**Shear modulus screening across crystals of space group Pmm2**

This section searches 11 crystals of space group Pmm2 for one with a shear modulus of 15.72 GPa to within 3.00 GPa, calculating the shear modulus of each candidate in turn with SevenNet-0 in SevenNet 0.13.0.

The volume per atom of each candidate, known from earlier calculations, is listed below.

```
candidate	volume per atom (Å³)
ZrHf3Se8	23.6
Mg2Hg2Te3Se	33.9
TaNb3Co12	12.1
BaSrZr2O6	15.1
GaB3As4	15.8
CaTi2PbO6	13.7
GeSn2Pb	35.4
Al5InAs6	24.4
CsLaAl2Ge2	27.3
Ba2SrZr3O9	15.2
TiMoN2	10.0
```

Trend for crystals of space group Pmm2 from earlier results: larger volume per atom, mostly lower shear modulus. The search follows this trend.

1. Al5InAs6 is taken first. Result: 29.46 GPa.
2. The result is too high. Mg2Hg2Te3Se, with a larger volume per atom of 33.9 Å³, follows and gives 11.12 GPa.
3. Below target, so the next choice is CsLaAl2Ge2, with a smaller volume per atom of 27.3 Å³. It yields 13.62 GPa.

This meets the target within the tolerance, and the search among the crystals ends here.